In this example, the question is which of 12 palladium-doped crystals has a substitution energy of -1.1 eV, within 0.1 eV. We calculate the substitution energy for one candidate at a time, using PBE in the unnamed plane-wave code.

Here is the distance to the site's neighbours of every candidate, taken from earlier calculations:

| candidate | crystal structure | defect | mean distance to neighbours (Å) |
|---|---|---|---|
| Al3NiCu | P3m1 | Pd-doped, cell of 45 atoms | 2.632 |
| LuInAu2 | Heusler | Pd-doped, cell of 32 atoms | 2.968 |
| Al8CoCuRu2 | P4/mmm | Pd-doped, cell of 48 atoms | 2.566 |
| LuCu5 | F-43m | Pd-doped, cell of 24 atoms | 2.942 |
| ScAl | CsCl type | Pd-doped, cell of 32 atoms | 2.906 |
| AlCu3Ag3Sn | Pm | Pd-doped, cell of 32 atoms | 2.861 |
| Co3RuSi3Ge | R3 | Pd-doped, cell of 32 atoms | 2.650 |
| TaCo2 | cubic Laves | Pd-doped, cell of 24 atoms | 2.468 |
| Zn2NiCu | Pmmm | Pd-doped, −2.4% biaxial strain in the (010) plane, cell of 32 atoms | 2.646 |
| Pt | fcc | Pd-doped, cell of 27 atoms | 2.801 |
| HfTiO4 | Cm | Pd-doped, cell of 48 atoms | 2.052 |
| NiPtSi2 | Pmn2_1 | Pd-doped, cell of 32 atoms | 2.667 |

What do earlier results for palladium-doped crystals tell us? Mostly, a larger distance to the site's neighbours goes together with a lower substitution energy, and we will let this guide the choice.

The first candidate is Pd-doped TaCo2, and its substitution energy comes out as 0.6 eV.

Because the result is too high, we choose Pd-doped Al3NiCu, whose distance to the site's neighbours of 2.632 Å is larger. Its result is -0.2 eV.

A straight line through the last two results puts the target at a distance to the site's neighbours of about 2.817 Å. Among the crystals left, Pd-doped Pt comes nearest (2.801 Å), and it gives -0.1 eV.

The result for Pd-doped Pt moved away from the target, against the rule of thumb. So distance to the site's neighbours is not all that counts, and the search continues. Because the result is too high, we choose Pd-doped ScAl, whose distance to the site's neighbours of 2.906 Å is larger. Its result is -0.7 eV.

That is too high, so next is a crystal with a larger distance to the site's neighbours: Pd-doped LuCu5, at 2.942 Å. It gives -1.1 eV.

Here we have found the crystal we wanted, after five runs.